We look for a formation energy of −3.132 eV/atom, within 0.100 eV/atom, among 13 crystals of space group I-4. Each candidate is calculated in turn with MACE-MPA-0+D3(BJ) in MACE.

From previous calculations, the volumes per atom of the candidates are:

| candidate | volume per atom (Å³) |
|---|---|
| Al4AsP3O16 | 15.6 |
| MgHgPb2As4 | 29.2 |
| SnCO4 | 12.8 |
| Hg2GeSnAs4 | 27.0 |
| NaLaZrHfO6 | 13.5 |
| GaPO4 | 15.1 |
| ZrHfSiGeO8 | 10.3 |
| NaLaAu4O8 | 13.7 |
| CsLaAu4O8 | 15.2 |
| BaCaHfSnO6 | 13.6 |
| Al4As3PO16 | 16.2 |
| Zr2SiGeO8 | 10.4 |
| BaSrTiSnO6 | 13.1 |

The choice is guided by a trend seen earlier for crystals of space group I-4. Those with a larger volume per atom mostly show a higher formation energy. First calculated: NaLaZrHfO6, giving −3.421 eV/atom. Below the target. Next is GaPO4, with a volume per atom of 15.1 Å³, which is larger. The calculation gives −2.315 eV/atom. Through the last two results a straight line suggests a volume per atom near 13.9 Å³. NaLaAu4O8, at 13.7 Å³, is the nearest of the remaining candidates and gives −1.123 eV/atom. Against expectation, the result for NaLaAu4O8 is further off. So more than the volume per atom matters, and we keep searching. Since the value lies above the target, we take BaCaHfSnO6, whose volume per atom is smaller at 13.6 Å³. Its result is −3.034 eV/atom. This crystal is the one that was looked for, so the search stops here.